The transverse strain of Al2In2S5O (C2) is to be brought to 0.354 %, within 0.060 %, by adjusting the strain along [100] under uniaxial stress. Each setting is calculated with r2SCAN using the unnamed plane-wave code. Calculations are available only at the following settings: -2, -1, +1 and +2 %.

The first run, at +1 %, gives -0.313 %. Because a crystal that is stretched in one direction usually shrinks across it, a value that is too low points the search towards -2 %, where the result is 0.643 %. Drawing a straight line through the last two results gives about -1.1 % for the target. The run is made at -1 %, the nearest available setting, and yields 0.319 %. As this falls within the tolerance, the search is complete.